Calculations with MACE-MPA-0 in MACE were run to find the pressure that brings the lattice parameter a of Ti4CrN5 (R-3m) to 2.9835 Å, within 0.0020 Å. Only the following settings are available for the runs: 0, 3, 6 and 12 GPa.

The search begins at 0 GPa, which gives 2.9946 Å. It is known that pressure usually shortens the lattice parameters. As the current value is too high, the next setting is 6 GPa, and it gives 2.9720 Å. From a linear estimate through the last two runs, the target lies at about 2.9 GPa. The closest setting, 3 GPa, gives 2.9832 Å. With this, the search is complete after three runs.